Using thickness of a film with (111) faces to adjust the minimum direct gap of Na2S (antifluorite)

The goal is a minimum direct gap of 2.608 eV for Na2S (antifluorite), with a tolerance of 0.004 eV. We vary the thickness of a film with (111) faces and calculate each case with PBE+D3 in SIESTA. Before these calculations, each structure had been relaxed with r2SCAN. Not every setting can be computed. The runs are limited to 3.8, 7.5, 11.3 and 15.1 Å.

The first run, at 7.5 Å, gives 2.633 eV.

We are above the target so far. To learn which way to go, we calculate at 15.1 Å as well, which gives 2.597 eV.

One side of the target is covered by 7.5 Å, the other by 15.1 Å. The next run, at 11.3 Å, sits between them and gives 2.608 eV.

That is close enough to 2.608 eV, and we can stop here.